ZnHg4Se5 (R3m): finding the biaxial strain in the (0001) plane that gives the wanted mean nearest-neighbour distance

Here the goal is a mean nearest-neighbour distance of 2.5676 Å for ZnHg4Se5 (R3m), within 0.0010 Å, and the setting to vary is biaxial strain in the (0001) plane. All runs use Stillinger-Weber in LAMMPS 22 Jul 2025. The available runs are at -1, -0.5, 0, +0.5 and +1 %, and computing at any other setting was not possible.

First try: 0 %, which gives 2.5719 Å. Given that stretching a crystal usually moves its atoms apart and that the result is too high, -1 % is next. That run returned 2.5625 Å. Drawing a straight line through the last two points puts the target near -0.46 %. At -0.5 %, the closest setting available, the result is 2.5671 Å. Close enough: the result is within tolerance, and three runs were needed in total.

The full list of runs, kept in the order they were carried out, is below.

```json
[
  {"strain (%)": 0, "mean nearest-neighbour distance (Å)": 2.5719},
  {"strain (%)": -1, "mean nearest-neighbour distance (Å)": 2.5625},
  {"strain (%)": -0.5, "mean nearest-neighbour distance (Å)": 2.5671}
]
```